At which shear strain between [001] and [100] does the minimum direct gap of CaH2 (Pnma) come to 3.554 eV, within 0.006 eV? This is determined below with PBEsol in ABINIT. The crystal structures had previously been relaxed with PBE. The settings considered here are restricted to 0, +2.25, +4.5 and +6.75 %.

A first calculation at 0 % gives 3.585 eV. Since the result at the outermost setting already exceeded the target, only settings on one side were left. The calculation was then repeated with +2.25 %, which gave 3.554 eV. The result is therefore sufficiently close to the target of 3.554 eV, and no further runs were needed.